Finding a chosen minimum optical phonon frequency among crystals of three elements

Which of 9 crystals of three elements has a minimum optical phonon frequency of 172.0 cm⁻¹, within 5.0 cm⁻¹? The minimum optical phonon frequency is calculated for one candidate at a time. The calculations use LDA in CP2K.

The table below shows the bulk modulus for each candidate. These values come from earlier calculations.

```
candidate         bulk modulus (GPa)
YAlN2 (R-3m)                  204.12
Si3Sn2C (P3m1)                 85.64
YScP2 (P4/mmm)                103.12
In4Sb3P (P-43m)                51.13
Rb4TiSe4 (P-43m)               20.14
ZnSeO4 (I4_1/a)                57.73
ScInO3 (R3c)                  188.95
Ti3CdC (Pm-3m)                170.54
GeSnS2 (Pm)                    47.04
```

Among crystals of three elements, a higher bulk modulus mostly goes with a higher minimum optical phonon frequency. Earlier results show this. We use it to pick the next candidate.

Start with YScP2. The calculation gives 136.0 cm⁻¹. The value is too low. The next crystal, Ti3CdC, has a higher bulk modulus: 170.54 GPa. It gives 163.7 cm⁻¹. Use a straight line through the two latest results. It suggests a bulk modulus of about 190.74 GPa. The nearest candidate left is ScInO3, at 188.95 GPa. It gives 144.6 cm⁻¹. The result for ScInO3 moved away from the target. This goes against the rule of thumb. So the bulk modulus is not all that counts. The search goes on. With the result below the target, YAlN2 is calculated next, as its bulk modulus of 204.12 GPa is higher. This yields 170.4 cm⁻¹. That is close enough to 172.0 cm⁻¹. So this crystal is the answer. It took four runs.